Our question concerns CdTe (zinc blende): what share of Cd replaced by Zn brings its lattice parameter a to 6.08 Å, give or take 0.02 Å? To find out, we run PBEsol calculations in the unnamed code. The set of possible settings is fixed: runs can be made at 0, 25, 50, 75 and 100 %, but not at any other value.

A first run at 75 % gives a value of 6.17 Å. That is above the target, but one point is not enough to know in which direction to move. A second run at 50 % gives 6.28 Å. A linear estimate from the last two runs puts the target at roughly 95 %. The nearest setting available is 100 %, which gives 6.07 Å. This result is within the tolerance, which completes the search.